Which of the crystals of three elements has the Young's modulus I was after

To find which of 13 crystals of three elements reaches a Young's modulus of 55.04 GPa (within 10.00 GPa), I ran PET-OMat-S in UPET 0.3.1 on one candidate after another. For each candidate, the volume per atom is known from earlier calculations and is shown below.

```
candidate  structure  volume per atom (Å³)
TiAlCu6         Pmm2                  12.6
HfTiGa4         Pmmm                  17.1
GePb3C2        I-4m2                  23.6
MnNiF4          Cmmm                  12.6
HgPd2Se3       P-3m1                  22.0
Li2In5Ag      I4/mmm                  22.1
PtSnSe4         Imma                  26.5
Al2AuPd      Heusler                  15.4
Cd4Te3S        P-43m                  33.6
TaNbN2          Pmm2                  11.0
Fe3NiB2         Cmcm                   9.0
AuPtGe8         C222                  19.1
Al2CoNi       I4/mmm                  11.9
```

I chose the next candidate using a trend from earlier results: for crystals of three elements, a larger volume per atom mostly means a lower Young's modulus.

1. The first run, on TaNbN2, gives 540.24 GPa.
2. This is too high, so a crystal with a larger volume per atom is next: Cd4Te3S, with 33.6 Å³. It gives 35.20 GPa.
3. That is too low. The next candidate has a smaller volume per atom. It is PtSnSe4, at 26.5 Å³, and it gives 59.03 GPa.

So this is the crystal I was looking for.